Target density of Ca7La (P-6m2) and the biaxial strain in the (0001) plane that yields it

Using VASP 6.6.1 with r2SCAN, we locate the biaxial strain in the (0001) plane at which Ca7La (P-6m2) reaches a density of 2.11 g/cm³ to within 0.01 g/cm³. The available settings are limited to -3, -2, -1 and 0 %.

The first run, at 0 %, gives 2.04 g/cm³. We know that stretching a crystal usually lowers its density. As the present value is too low, the search continues with −2 % and obtains 2.12 g/cm³. This satisfies the tolerance, and the search concludes. Between the runs, exactly 2.11 g/cm³ corresponds to roughly −1.75 %.